At what share of Cl replaced by Br does KCl (rock salt) have a band gap of 4.841 eV, within 0.040 eV? revPBE+D3(BJ) runs in PySCF are used to find out. The crystal structures were relaxed beforehand with PBEsol. The available settings are 0, 25, 50, 75 and 100 %, and nothing in between can be run.

Run one: 25 %, giving 5.315 eV. Above target. A second run at 75 % is needed to see the direction, and it gives 4.968 eV. Drawing a straight line through the last two results puts the target at about 93 %. The run at 100 %, the nearest setting, gives 4.830 eV. This lies within the tolerance. Done in three runs.